The aim is to find, among 13 crystals of space group Cmmm, a crystal with a mean nearest-neighbour distance of 2.72 Å, allowing 0.03 Å. Calculations with AM05 in SIESTA are done for one candidate after another.

We start from the mean atomic mass of the candidates, which is known and listed here.

| candidate | mean atomic mass (u) |
|---|---|
| AlIn3Pd2 | 97 |
| Nb2O5 | 38 |
| WMo | 140 |
| ScNbO4 | 34 |
| AlIn3Pt2 | 127 |
| AlIn3Ni2 | 81 |
| AgW | 146 |
| HfSnO4 | 60 |
| CuPt3 | 162 |
| Zr2InCoAu | 111 |
| SrCd2S3 | 68 |
| AlWS4 | 57 |
| VSnO4 | 39 |

The choice of candidates is guided by earlier results for crystals of space group Cmmm, in which a higher mean atomic mass usually came with a larger mean nearest-neighbour distance.

Starting with AlWS4, we obtain a mean nearest-neighbour distance of 2.35 Å. As the value is too low, the next candidate should have a higher mean atomic mass. For Zr2InCoAu, with 111 u, the calculation gives 2.66 Å. From a linear estimate based on the last two results, the target should lie at a mean atomic mass near 121 u. The nearest remaining candidate, AlIn3Pt2 at 127 u, gives 2.65 Å. Contrary to the expected tendency, AlIn3Pt2 lies further from the target. The mean atomic mass alone does not decide the outcome, and we continue. Since the value is too low, we move to a crystal with a higher mean atomic mass, namely WMo at 140 u. Its result is 2.72 Å. The search thus ends with this crystal, which matches the target of 2.72 Å within the tolerance. In total it took four runs.